At what strain along a shortest lattice vector under uniaxial stress is the electron affinity of InCuP2Se6 (single layer) equal to 4.539 eV, within 0.006 eV? We answer with PBEsol runs in VASP. We may compute the crystal at -1, 0, +1 and +2 % and at no other setting.

At -1 %, the first run gives 4.413 eV. Result of the first run: too low, at the end of the range. Hence the search continues on the one remaining side, with 0 %, which gives 4.456 eV. By a straight line through the last two runs, the target lies at about +1.9 %. Running +2 %, the closest available, yields 4.536 eV. The result meets the target 4.539 eV within the tolerance, so no further run is needed.